# Tuning the Fermi velocity of NbNiSi (half-Heusler) by pressure

This search finds the pressure that brings the Fermi velocity of NbNiSi (half-Heusler) to 3.28 ×10⁵ m/s, with a tolerance of 0.01 ×10⁵ m/s. All runs were done with LDA in Quantum ESPRESSO. For this question, the choice is limited to 0, 1.5, 3, 4.5 and 6 GPa, since those are the only settings at which runs are possible.

The first run, at 0 GPa, gives 3.24 ×10⁵ m/s. Starting from an extreme setting, the first result was too low. Settings on that side are exhausted by definition, so we move inward to 1.5 GPa. The result there is 3.26 ×10⁵ m/s. From a linear estimate through the last two points, the target should be reached at roughly 3.0 GPa. Running at the nearest setting, 3 GPa, gives 3.29 ×10⁵ m/s. This falls inside the tolerance, so no further runs are needed. In total the search took three runs.